Which of the crystals that contain phosphorus has the wanted refractive index at 193 nm

Among 12 crystals that contain phosphorus, we search for a refractive index at 193 nm of 2.347, with a tolerance of 0.050. The refractive index at 193 nm is calculated for one candidate after another, with PBEsol in GPAW.

We already have the minimum direct gap for each candidate from earlier calculations. Here they are.

| candidate | structure | minimum direct gap (eV) |
|---|---|---|
| BeGeP2 | I-42d | 1.1 |
| Al3B3SbP2N3 | P31m | 0.5 |
| MgPbP2 | I-42d | 0.4 |
| Si2PN3 | P2_1 | 2.3 |
| CdGeP2 | I-42d | 0.8 |
| BP | zinc blende | 3.4 |
| ZnSnP2 | I-42d | 0.8 |
| Sc2In2P3F3 | C2 | 0.4 |
| BaSrP2O6 | Cm | 1.5 |
| CaMg2PN | P4/mmm | 0.3 |
| MgSiP2 | I-42d | 1.1 |
| Ge2PN3 | P2_1 | 1.4 |

Among crystals that contain phosphorus, a larger minimum direct gap mostly goes with a higher refractive index at 193 nm. This is known from earlier results. It guided my choice.

The search begins with BeGeP2. Its refractive index at 193 nm is 1.423. Since the result is too low, we look for a larger minimum direct gap. Si2PN3 has 2.3 eV. Its result is 2.373. This is within the tolerance. So this crystal is the one, found after two runs.